# Biaxial strain in the (001) plane as a control on the volume per atom of Ga3InSb2As2 (Cmm2)

This search targets a volume per atom of 28.55 Å³, within 0.04 Å³, for Ga3InSb2As2 (Cmm2). The variable is the biaxial strain in the (001) plane, and PBE+D3 calculations in CP2K 2026.2 supply each value. Runs are available at -1, 0, +1 and +2 % and at no other settings.

At 0 %, the first calculation yields 28.00 Å³. The value so far is too low. Since stretching a crystal usually gives it more volume, the search moves to +2 %, which gives 28.56 Å³. This meets the target of 28.55 Å³ within the tolerance, so no further runs are needed. An interpolation between the runs locates exactly 28.55 Å³ near +1.96 %.